# Search over shear strain between [11-20] and [1-100] for a wanted band gap of KNbO3 (R3m)

Using VASP with HSE06, the search determines the shear strain between [11-20] and [1-100] at which the band gap of KNbO3 (R3m) equals 3.87 eV, within a tolerance of 0.01 eV. The available settings are 0, +0.75, +1.5 and +2.25 %, and runs at any other setting are not possible.

The initial run is made at 0 % and returns 3.90 eV. With the starting setting at the edge of what is available and its result above the target, the search can only proceed in one direction. It moves to +0.75 %, where the calculation returns 3.87 eV. This result lies within the tolerance around the target of 3.87 eV, so the search stops here after two runs.